This section searches for the thickness of a film with (10-10) faces that brings the minimum direct gap of MgSe (wurtzite) to 3.20 eV, to within 0.01 eV, using r2SCAN+D3(BJ) calculations in VASP. The crystal structures had been relaxed with PBEsol before these calculations. Only the settings 7.3, 11, 14.6 and 18.3 Å are available for runs.

The search starts at 14.6 Å, with a result of 3.23 eV.

This is too high. With only one run, the direction is not yet known, so a second run is made at 7.3 Å. It gives 3.38 eV.

The result moved further from the target, so the next setting is 18.3 Å, on the other side. It gives 3.20 eV.

This is within the tolerance of the target, so the search ends after three runs.